Using GPAW with PBEsol, I went through 14 crystals that contain tellurium one at a time to find one with a volume per atom of 37.6 Å³, within 0.5 Å³. Known mean atomic mass for all candidates:

| candidate | mean atomic mass (u) |
|---|---|
| Zn2Cd2Te3Se (P3m1) | 102.2 |
| Ba2Sn2Te3Se3 (Cm) | 113.2 |
| Ga2In2TeSe3 (Fmm2) | 91.7 |
| Mg3ZnCd4Te8 (I-4m2) | 100.5 |
| NaGaTe2 (I4/mcm) | 87.0 |
| Cd2PbTe3 (P3m1) | 135.8 |
| GaTlTeSe (P4mm) | 120.2 |
| Li2Te (antifluorite) | 47.2 |
| Sr6TeCN2 (P4/mmm) | 69.3 |
| NaCdCuTe2 (P-4m2) | 90.8 |
| Cu2HgGeTeS3 (Cm) | 78.0 |
| Fe2TeSO8F2 (C2) | 31.2 |
| Ge2Sn2TeSeS2 (Pm) | 81.7 |
| CdHg2Te3 (C2) | 149.4 |

For crystals that contain tellurium, previous results show the volume per atom is mostly larger where the mean atomic mass is higher. We use this to pick the next candidate. Fe2TeSO8F2 goes first and comes out at 12.8 Å³. That's too low, so next is a crystal with a higher mean atomic mass: Cd2PbTe3, at 135.8 u. It gives 37.5 Å³. That is the one. Finished after two runs.